Using r2SCAN in GPAW 26.7.0, we look for the thickness of a film with (010) faces at which OsP2 (Pnnm) reaches a band gap of 0.756 eV, allowing 0.001 eV either way. Runs can only be done at the following settings: 8.8, 11.8, 14.7 and 17.7 Å.

We start at 8.8 Å and get 0.272 eV.

With the first run at one end of the range and its value too low, the remaining choices all lie on one side. Running 11.8 Å gives 0.756 eV. This is close enough to the target of 0.756 eV, which ends the search after two runs.